The task is to find the shear strain between [001] and [100] at which SrTi2PbO6 (Pmm2) has a minimum direct gap of 2.274 eV, allowing a deviation of 0.010 eV. To do so, we perform calculations with PBEsol in the unnamed code. In the present case, a calculation can be run at 0, +1.5, +3 and +4.5 % only.

The first run, at 0 %, gives 2.220 eV. With the first run at an end of the range and its result too low, the remaining candidates lie on one side. +3 % is run next and gives 2.304 eV. The last two runs define a straight line, which crosses the target at approximately +1.9 %. At the nearest available setting, +1.5 %, we obtain 2.253 eV. The results for +1.5 % and +3 % bracket the target of 2.274 eV, and there is no setting between them. Neither result lies within the tolerance. The best we can report is +1.5 %, which gives 2.253 eV, together with a linear estimate of about +2.1 % for the setting that would meet the target.